## Crystals of two elements: a search by Young's modulus

Using MEAM in LAMMPS 22 Jul 2025, I calculate the Young's modulus of 14 crystals of two elements one by one until one comes to 128 GPa, within 5 GPa.

Here is the volume per atom of each candidate, as known from previous calculations.

<table>
<tr><th>candidate</th><th>structure</th><th>volume per atom (Å³)</th></tr>
<tr><td>Ni2Pd</td><td>P-3m1</td><td>12.48</td></tr>
<tr><td>Fe7Ni2</td><td>P-31m</td><td>11.67</td></tr>
<tr><td>CoCu</td><td>P-3m1</td><td>11.48</td></tr>
<tr><td>NiPd5</td><td>P-3m1</td><td>14.22</td></tr>
<tr><td>MnFe7</td><td>P2/m</td><td>11.79</td></tr>
<tr><td>ZrAg</td><td>R-3m</td><td>20.35</td></tr>
<tr><td>Fe4Co3</td><td>R3</td><td>11.53</td></tr>
<tr><td>CoCu2</td><td>fluorite</td><td>13.98</td></tr>
<tr><td>Co5Ni</td><td>P2/m</td><td>11.03</td></tr>
<tr><td>CoNi3</td><td>Cu3Au type</td><td>10.99</td></tr>
<tr><td>CoCu3</td><td>C2/c</td><td>11.75</td></tr>
<tr><td>Al6Co</td><td>Immm</td><td>15.07</td></tr>
<tr><td>FePd3</td><td>Pmmn</td><td>14.25</td></tr>
<tr><td>Fe4Ni</td><td>R-3m</td><td>11.65</td></tr>
</table>

In earlier results for crystals of two elements, the volume per atom and the Young's modulus mostly move in opposite directions: a larger volume per atom usually means a lower Young's modulus. I let this guide the search.

I start with NiPd5. The calculation gives 148 GPa. Since the value is too high, I move to Al6Co, whose volume per atom is larger at 15.07 Å³. The result is 105 GPa. The last two results, joined by a straight line, point to a volume per atom of about 14.62 Å³. I pick FePd3, the nearest remaining candidate with 14.25 Å³, which gives 127 GPa. So this crystal is the one I wanted, and I stop here.